Goal: find the biaxial strain in the (110) plane that gives TaAgO3 (Fd-3m) a density of 7.88 g/cm³, to within 0.02 g/cm³. Each run is a PBE calculation in the unnamed plane-wave code. We can only run the calculations at -2.4, -1.2, 0, +1.2 and +2.4 %.

Starting at 0 % yields 7.67 g/cm³.
The value so far is too low. Since stretching a crystal usually lowers its density, the next setting is -1.2 %. It gives 7.78 g/cm³.
A straight line through the last two runs reaches the target near -2.3 %. The closest available setting is -2.4 %, which gives 7.87 g/cm³.
This is within the tolerance, so the search ends.